Goal: find among 12 crystals that contain gallium a crystal whose maximum zone-centre phonon frequency without LO shift is 241.5 cm⁻¹, within 20.0 cm⁻¹. Each candidate was calculated separately with PET-OMat-S in UPET. The table below gives the known mean atomic mass of each candidate.

```
candidate   structure  mean atomic mass (u)
GaAlSb2         P-4m2                  85.1
Ga3SbN4         P-43m                  48.4
GaIn2As2N        Imm2                  77.2
GaIn5P6          P3m1                  69.1
Y3Sc2GaN6        P3m1                  42.5
MnGaNiPt        F-43m                  94.6
ScGaSb2        C222_1                  89.5
GaIn2SbAs2         Cm                  95.2
AlGa4BN6         P3m1                  33.4
Sr2Al2GaGe       Pmm2                  61.9
GaCoAgAu         P4mm                 108.4
GaInN2           R-3m                  53.1
```

Earlier results had shown that, for crystals that contain gallium, the mean atomic mass and maximum zone-centre phonon frequency without LO shift mostly move in opposite directions, a higher mean atomic mass going with a lower maximum zone-centre phonon frequency without LO shift. This informed the choice. The search began with GaIn5P6. Its maximum zone-centre phonon frequency without LO shift was 341.2 cm⁻¹. Too high. The next candidate, GaIn2As2N, had a higher mean atomic mass of 77.2 u and came out at 471.3 cm⁻¹. The result of GaIn2As2N moved away from the target despite its mean atomic mass, so the rule of thumb did not hold here. We continued. Since the result was too high, we chose GaIn2SbAs2, with a higher mean atomic mass (95.2 u). Its result was 229.2 cm⁻¹. That matched the target of 241.5 cm⁻¹, and no further crystals were checked.